**Which biaxial strain in the (0001) plane gives the wanted product of resistivity and mean free path for Os (hcp)**

I look for the biaxial strain in the (0001) plane that gives Os (hcp) a product of resistivity and mean free path of 5.620 ×10⁻¹⁶ Ω m², within 0.020 ×10⁻¹⁶ Ω m². Method: optB86b-vdW, run in VASP. I have no settings other than -1.6, -0.8, 0, +0.8 and +1.6 % to work with.

First run, at 0 %: 5.519 ×10⁻¹⁶ Ω m².
The value is too low, and one run gives no direction. Second run at +0.8 %: 5.612 ×10⁻¹⁶ Ω m².
This is close enough to 5.620 ×10⁻¹⁶ Ω m². The search ends after two runs.